A crystal with a density of 6.3 g/cm³, within 0.2 g/cm³, was searched for among 12 crystals that contain silver. To this end, the density was computed with GPAW, using LDA, for one candidate at a time. The candidates are listed below together with their known mean atomic mass.

```
candidate    structure  mean atomic mass (u)
BaAgAs        P6_3/mmc                 106.7
Ag3Au             Cmmm                 130.1
InAgS2            R-3m                  71.7
ZrCdAg2        Heusler                 104.8
CdAg3       Cu3Au type                 109.0
MgCdAg2        Heusler                  88.1
SrZn2Ag2        I4/mmm                  86.8
Mg2Cu3Ag          R-3m                  57.9
NaAgSe          P4/nmm                  69.9
BaAgSF          P4/nmm                  74.1
Cs2InAgCl6       Fm-3m                  70.1
Li2AgAu        Heusler                  79.7
```

For crystals that contain silver, earlier results indicate that the density is mostly higher when the mean atomic mass is higher. This relation was applied in selecting the candidates.

1. A value of 9.8 g/cm³ was obtained for the first candidate, ZrCdAg2.
2. The result lay above the target. Accordingly, a candidate with a lower mean atomic mass was selected, namely BaAgSF (74.1 u), which gave 6.3 g/cm³.

Agreement within the tolerance was thereby obtained, and the search among the crystals was ended after two runs.